Here is how I searched 9 crystals of space group R-3m for a Fermi velocity of 3.209 ×10⁵ m/s, to within 0.100 ×10⁵ m/s. Each candidate was calculated separately with WC in GPAW. I should mention that the geometries were relaxed beforehand with PBE. The table below gives the mean atomic mass of each candidate, known before the search.

| candidate | mean atomic mass (u) |
|---|---|
| LiTiS2 | 30 |
| ZnPbTe2 | 132 |
| AlInBi2 | 140 |
| FeNi | 57 |
| ZnCdTe2 | 108 |
| NaTiS2 | 34 |
| CoRh | 81 |
| KTiS2 | 38 |
| Zr2BC | 51 |

Among crystals of space group R-3m, a higher mean atomic mass has mostly gone with a higher Fermi velocity in earlier results. I let that steer which candidate to try. The first crystal I calculated was ZnCdTe2, which gave 5.348 ×10⁵ m/s. That was too high. I tried FeNi next, with a mean atomic mass of 57 u, which is lower, and found 3.466 ×10⁵ m/s. Joining the last two results with a straight line, I expected the target at a mean atomic mass of roughly 50 u. So I took Zr2BC (51 u) and got 5.500 ×10⁵ m/s. With Zr2BC I ended up further from the target, which the rule of thumb didn't predict. Other factors besides mean atomic mass must matter. I kept going. Since the result lies above the target, we turn to a crystal with a lower mean atomic mass. This is LiTiS2, at 30 u, and it gives 3.210 ×10⁵ m/s. So this one fits, and I did not need to look further.